# Finding the pressure that gives V2S5 (Cmmm) a chosen mean nearest-neighbour distance

The question now is at which pressure the mean nearest-neighbour distance of V2S5 (Cmmm) reaches 2.2545 Å, to within 0.0009 Å. I answer it with MACE-MPA-0 calculations in MACE. Runs are possible at 0, 0.5, 1 and 1.5 GPa, and at no other settings.

At 0 GPa I obtain 2.2673 Å. So far the result is too high, and I know that pressure usually brings the atoms closer together. That points me to 1 GPa. It gives 2.2546 Å. That meets the target: at 1 GPa the value is 2.2546 Å, and it took two runs.